This search goes through 12 crystals of space group I-42d to find a density of 2.788 g/cm³, within 0.200 g/cm³. One candidate is calculated at a time, using optB88-vdW in CP2K 2026.2. The mean atomic mass is already known for every candidate:

```
candidate,mean atomic mass (u)
GaAlP2,39.7
LiAlS2,24.5
ZnSnAs2,83.5
CdSiAs2,72.6
SiS2,30.7
AlGaBi2,128.7
LiAlSe2,48.0
AgAsN2,52.7
CdGeP2,61.7
AgGaS2,60.4
GaCuS2,49.3
LiGaS2,35.2
```

Among crystals of space group I-42d, a higher mean atomic mass mostly goes with a higher density, according to earlier results. The search uses this as a guide.

First comes CdSiAs2, with a density of 4.802 g/cm³. Since the value is too high, LiGaS2 is chosen next for its lower mean atomic mass, 35.2 u. It gives 2.872 g/cm³. The result meets the target value 2.788 g/cm³. This crystal is the one sought, found after two runs.